**A screen of crystals that contain iridium for a target maximum zone-centre phonon frequency without LO shift**

Among 9 crystals that contain iridium, one with a maximum zone-centre phonon frequency without LO shift of 352.34 cm⁻¹ is sought. The tolerance is 20.00 cm⁻¹. Calculations run one by one with SIESTA 5.4.2 and LDA.

The table below lists one value per candidate. That value is the volume per atom, taken from earlier calculations.

| candidate | volume per atom (Å³) |
|---|---|
| HfIr3 (Cu3Au type) | 14.745 |
| IrSi (P2_13) | 13.053 |
| ZrIrSb (half-Heusler) | 20.496 |
| IrRuO4 (Cmmm) | 10.180 |
| Al4NiCuIr2 (Cmmm) | 12.546 |
| CuIr (P4/mmm) | 12.587 |
| PdIr3 (Cu3Au type) | 13.909 |
| Sr2TiIrO6 (P4/mmm) | 11.650 |
| AlCuIr (half-Heusler) | 14.570 |

For crystals that contain iridium, the volume per atom and the maximum zone-centre phonon frequency without LO shift tend to move in opposite directions. A larger volume per atom usually means a lower maximum zone-centre phonon frequency without LO shift. The search uses this pattern.

Candidate one is IrRuO4. The calculated value is 762.93 cm⁻¹. The value is too high. The search moves to a larger volume per atom. For HfIr3, with 14.745 Å³, the result is 184.79 cm⁻¹. The last two results, joined by a straight line, suggest a volume per atom of about 13.422 Å³. Among those left, IrSi (13.053 Å³) is closest, and it gives 365.18 cm⁻¹. The crystal matches the target within the tolerance. No further candidates are needed.